At which share of Sn replaced by Al does the lattice parameter a of Cu3Sn (P6_3/mmc) reach 5.23 Å, within 0.02 Å? This section answers the question with r2SCAN calculations in VASP 6.6.1. The runs can only be made at the following settings: 0, 25, 50, 75 and 100 %.

The first run, at 25 %, gives 5.41 Å. This is too high, and a single run does not show which way to go. So a second run is made at 50 %. It gives 5.32 Å.

Following a straight line through the last two points, the target should lie near 75 %. So the next run is at 75 %, the closest setting, and gives 5.24 Å. That is close enough to 5.23 Å, and no further runs are needed.

The runs discussed above are gathered in the following table, listed in the order they were carried out.

\begin{tabular}{lr}
\hline
share replaced (\%) & a (Å) \\
\hline
25 & 5.41 \\
50 & 5.32 \\
75 & 5.24 \\
\hline
\end{tabular}